**Locating a chosen minimum direct gap among crystals of space group Imm2 that contain tellurium**

This search looks for a minimum direct gap of 0.6 eV, within 0.1 eV, among 11 crystals of space group Imm2 that contain tellurium. Each candidate is calculated in turn with PBEsol in VASP 6.6.1.

Each candidate is listed with its known mean atomic mass.

| candidate | mean atomic mass (u) |
|---|---|
| Mg5Te2Se2S | 57 |
| Mg2Cd3Te5 | 102 |
| MgCd4Te3Se2 | 101 |
| Mg5TeSe2S2 | 47 |
| Zn5Te2Se3 | 82 |
| Mg2Zn2CdTe5 | 93 |
| MgZnHgTe3 | 112 |
| Mg2Zn3Te5 | 88 |
| ZnCd2Te3 | 112 |
| MgCdHgTe3 | 120 |
| Mg2Hg3Te5 | 129 |

Previous results on crystals of space group Imm2 that contain tellurium indicate that the minimum direct gap is mostly smaller where the mean atomic mass is higher. The search relies on this trend.

The search begins with Zn5Te2Se3. Its minimum direct gap is 0.8 eV.

The value lies above the target, so we move to a higher mean atomic mass. Mg2Zn2CdTe5 has 93 u and gives 1.4 eV.

The result for Mg2Zn2CdTe5 moved away from the target, against the rule of thumb. The mean atomic mass is therefore not the only factor. The search continues. Since the value is above the target, we try Mg2Hg3Te5, with a higher mean atomic mass of 129 u. This gives 0.3 eV.

The last two results define a straight line. It meets the target at a mean atomic mass of roughly 119 u. We take MgCdHgTe3 (120 u), the nearest candidate left, and obtain 0.6 eV.

The target is met by MgCdHgTe3, with 0.6 eV. The search used four runs in total.